# Status of the search among films that contain silicon for a wanted work function

Among 13 films that contain silicon, I am looking for one with a work function of 3.8 eV, within 0.1 eV. I calculate the work function one candidate at a time with PBE in the unnamed plane-wave code.

Before choosing, I collected the mean nearest-neighbour distance of each candidate from earlier calculations, as shown in the following table.

| candidate | crystal structure | film | mean nearest-neighbour distance (Å) |
|---|---|---|---|
| SiGe6C(11-20) | P3m1 | 5.8 Å | 2.2517 |
| CaSiGe(11-20) | R3m | 11.8 Å | 2.6257 |
| Nb3WSi8(010) | Immm | 12.2 Å | 2.5798 |
| TiSiGe(001) | C2/c | 8.7 Å | 2.5336 |
| SrAl2GaSi(11-20) | P-3m1 | 6.3 Å | 2.6407 |
| Ni6MoSi6(10-11) | P6/mmm | 3.7 Å | 2.2489 |
| CoNi2Si6(100) | Immm | 7.6 Å | 2.3281 |
| SnGeSiC(11-20) | R3m | 9.4 Å | 2.0698 |
| NiRuSiSn(100) | Pmn2_1 | 5.5 Å | 2.3582 |
| ZrNiRuSi2(100) | I-4m2 | 5.8 Å | 2.4048 |
| WSiGe(110) | – | 14 Å, Ge at the surface | 2.5810 |
| NiPdSi(10-10) | P-62m | 15.9 Å | 2.3597 |
| TiPtSi2(010) | Pmc2_1 | 14.0 Å | 2.4232 |

Earlier results for films that contain silicon indicate that the work function tends to be smaller when the mean nearest-neighbour distance is larger, so I chose candidates with this in mind.

First I calculated CaSiGe(11-20), and the work function is 3.1 eV. The value is below the target. I therefore chose TiPtSi2(010), with its smaller mean nearest-neighbour distance of 2.4232 Å, and got 4.8 eV. A straight line through the last two results puts the target at a mean nearest-neighbour distance of about 2.5423 Å. Of the remaining candidates, TiSiGe(001) comes nearest (2.5336 Å), and it gives 3.8 eV. I therefore ended the search here, since this is the crystal I set out to find.